The question is which of 13 crystals that contain oxygen has a density of 8.388 g/cm³, within 0.200 g/cm³. We calculate the density with LAK in VASP, one candidate at a time. The mean atomic mass of every candidate is known in advance, so here it is.

```
candidate	mean atomic mass (u)
TiSnPb2O6 (P4/mmm)	68
PbO (rock salt)	112
Zr3GeO8 (P-43m)	40
KNb2BiO6 (I-42m)	53
BaMgC2O6 (R-3m)	28
IrRuO4 (Cmmm)	60
ScPb2BiO6 (Amm2)	76
Ti2SiGeO8 (C2/m)	27
CO2 (P6_422)	15
YInH6O6 (P-6)	22
SiO2 (P3_121)	20
SnO2 (Pa-3)	50
BeSeO4 (I-4)	25
```

Earlier results for crystals that contain oxygen show that those with a higher mean atomic mass mostly have a higher density. That gives us a way to choose the next candidate.

1. We start with SiO2, and its density comes out at 2.653 g/cm³.
2. The value is below the target, so we move to ScPb2BiO6, with its higher mean atomic mass of 76 u. It gives 8.428 g/cm³.

That meets the target of 8.388 g/cm³ within the tolerance, so this crystal is the answer. The search took two runs.